A search of crystals of space group Pm-3m for a target density

The task is to find, among 13 crystals of space group Pm-3m, a crystal whose density is 1.9 g/cm³, allowing a deviation of 0.3 g/cm³. We calculate the candidates one after another with PBE in VASP 6.6.1.

The table below gives the mean atomic mass of each candidate, which is known in advance.

| candidate | mean atomic mass (u) |
|---|---|
| Al7Tl | 49.16 |
| Ti3Al2 | 39.51 |
| AlSn4 | 100.36 |
| Lu4Pd | 161.26 |
| Rb3Sb2P3 | 74.11 |
| B3As5 | 50.88 |
| Sr3Be4 | 42.70 |
| Be6Ge | 18.10 |
| ZnSe7 | 77.27 |
| GaIn3P4 | 67.26 |
| Pb3Bi2 | 207.91 |
| W3N4 | 86.79 |
| Cs3C5 | 57.35 |

It helps to know a trend seen in earlier results for crystals of space group Pm-3m: a higher mean atomic mass usually comes with a higher density. We rely on this trend when picking candidates.

To begin with, we calculate Cs3C5 and find a density of 3.0 g/cm³.

This is too high, so we next choose a crystal with a lower mean atomic mass: Ti3Al2, whose mean atomic mass is 39.51 u. It gives 3.2 g/cm³.

Here the rule of thumb fails: the result for Ti3Al2 is further from the target. The mean atomic mass is a useful guide, but not a complete one. Since the value is too high, the next candidate should have a lower mean atomic mass. We take Be6Ge (18.10 u) and find 1.8 g/cm³.

This is the crystal we were looking for, and the search ends here after three runs.